## Biaxial strain in the (0001) plane needed for a chosen mean nearest-neighbour distance in Ir3WO8 (R-3)

Which biaxial strain in the (0001) plane brings the mean nearest-neighbour distance of Ir3WO8 (R-3) to 1.962 Å within 0.002 Å? Runs with PET-OMAD-S in UPET 0.3.1 answer this. The available settings are -1.2, 0, +1.2 and +2.4 %. No other settings can be run.

We start at 0 %. The result is 1.977 Å.

The current value is too high, and stretching a crystal usually moves its atoms apart. We therefore try −1.2 % and get 1.962 Å.

This lies within the tolerance of the target. The search took two runs.